The aim is to establish the biaxial strain in the (11-20) plane for which the strain normal to the plane of Co3NiSi4 (R3) lies within 0.200 % of -0.649 %. To this end, runs at several settings were made with LDA in CP2K. Only the settings -2, -1, +1 and +2 % are accessible to calculation.

The first run, at +2 %, gives -1.480 %. At this stage the result is too low. It is known that a crystal that is stretched in a plane usually gets thinner across it, and the search therefore moves to -1 %, where the value is 0.808 %. A linear estimate from the last two results places the target near +0.9 %. The run is therefore made at +1 %, the closest setting available, and yields -0.759 %. This result agrees with the target of -0.649 % within the tolerance, and the search ends after three runs.

For reference, every run is collected below in the order of execution.

```
strain (%)  normal strain (%)
2                      -1.480
-1                      0.808
1                      -0.759
```